Search among crystals of space group Cmmm that contain oxygen for a set transverse speed of sound

We search 9 crystals of space group Cmmm that contain oxygen for a transverse speed of sound of 4.11 km/s, allowing 0.05 km/s. The transverse speed of sound of each candidate is computed separately with MACE-MPA-0 in MACE 0.3.16.

Known values of the volume per atom, from earlier calculations, are as follows:

| candidate | volume per atom (Å³) |
|---|---|
| ScPO4 | 9.717 |
| NbOsO4 | 11.640 |
| NbGeO4 | 11.141 |
| Mg3ZnO4 | 9.759 |
| ScAsO4 | 11.021 |
| ScSbO4 | 12.293 |
| HfSiGeSnO8 | 10.654 |
| SrLiNb2O6 | 12.821 |
| NbAsO4 | 12.472 |

For crystals of space group Cmmm that contain oxygen, earlier results link a larger volume per atom to a lower transverse speed of sound in most cases. Candidates are picked with this in mind. We begin with Mg3ZnO4, which gives 4.73 km/s. This is too high, so the next candidate has a larger volume per atom: HfSiGeSnO8, with 10.654 Å³. It gives 4.11 km/s. The result for HfSiGeSnO8, 4.11 km/s, is close enough to 4.11 km/s. That ends the search after two runs.